The aim was to find the strain along [0001] under uniaxial stress that brings the uniaxial stress of AlGa2As2P (P3m1) to -3.045 GPa, within 0.300 GPa. I calculated it with PBE in the unnamed plane-wave code. Only the settings -2.4, -1.2, +1.2 and +2.4 % are open to calculation here.

At +1.2 %, the first run gives 1.540 GPa. The current value is too high. From physics, more stretching needs more tensile stress. The next setting is therefore -1.2 %, and there the value is -1.577 GPa. Taking the last two runs and joining them by a straight line gives about -2.3 % for the target. Running -2.4 %, the closest available, gives -3.183 GPa. The result meets the target of -3.045 GPa within the tolerance, so the search ends after three runs.